Search for the pressure that sets the volume per atom of WS3 (P4/ncc)

The aim is to find the pressure at which WS3 (P4/ncc) has a volume per atom of 20.8 Å³, within 0.3 Å³. The volume per atom is calculated with PBEsol in SIESTA 5.4.2. The available settings are limited to 0, 1.5, 3 and 6 GPa.

The search begins at 0 GPa, with a result of 23.9 Å³. The value so far is too high. Since pressure lowers the volume per atom, the next setting is 1.5 GPa, which gives 22.5 Å³. A linear estimate from the last two runs places the target near 3.3 GPa. The closest setting that can be run is 3 GPa, and it gives 21.4 Å³. The last step went in the right direction but not far enough, so the next run is at 6 GPa. It gives 20.1 Å³. None of the available settings gives a result within the tolerance. The target 20.8 Å³ lies between the results of the neighbours 3 GPa and 6 GPa. The closer one is 3 GPa, at 21.4 Å³. A linear estimate places the target at about 4.4 GPa.

Each run described above appears in the table below, in the order in which it was made.

```json
[
  {"pressure (GPa)": 0, "volume per atom (Å³)": 23.9},
  {"pressure (GPa)": 1.5, "volume per atom (Å³)": 22.5},
  {"pressure (GPa)": 3, "volume per atom (Å³)": 21.4},
  {"pressure (GPa)": 6, "volume per atom (Å³)": 20.1}
]
```